## Adjusting the volume per atom to bring C (diamond) to a target pressure

Aim: find the volume per atom at which C (diamond) has a pressure of 8.4 GPa (tolerance 2.0 GPa). Method: RPBE, run in VASP 6.6.1. The available settings are 5.672, 5.785, 5.899, 6.008 and 6.239 Å³. No runs are possible between or beyond them.

Began at 6.239 Å³ and got −27.6 GPa. The result is too low, and a smaller volume means a higher pressure. Moved to 6.008 Å³ accordingly, which gives −14.9 GPa. A straight line through the last two runs reaches the target at about 5.58 Å³. Nearest available setting is 5.672 Å³, which gives 8.5 GPa. That meets the target of 8.4 GPa within tolerance. No further runs needed.